This search goes through 8 crystals of space group R-3m that contain nitrogen, calculating the Fermi velocity of each in turn with r2SCAN+SOC in the unnamed code, until one reaches 5.68 ×10⁵ m/s within 0.10 ×10⁵ m/s. Earlier calculations give the volume per atom of each candidate:

| candidate | volume per atom (Å³) |
|---|---|
| Zn2InN | 15.01 |
| InCd2N | 18.75 |
| Mg2InN | 16.93 |
| LaHfN2 | 14.29 |
| YHfN2 | 12.87 |
| InCu2N | 13.49 |
| HfTiN2 | 10.60 |
| ZrHfN2 | 11.83 |

The choice is guided by earlier results for crystals of space group R-3m that contain nitrogen: where the volume per atom is larger, the Fermi velocity is mostly lower. The first candidate is InCd2N, and its Fermi velocity comes out as 5.33 ×10⁵ m/s. With the value too low, Mg2InN is tried next for its smaller volume per atom of 16.93 Å³. Result: 5.64 ×10⁵ m/s. With a result matching 5.68 ×10⁵ m/s, this crystal is the one looked for. It took two runs.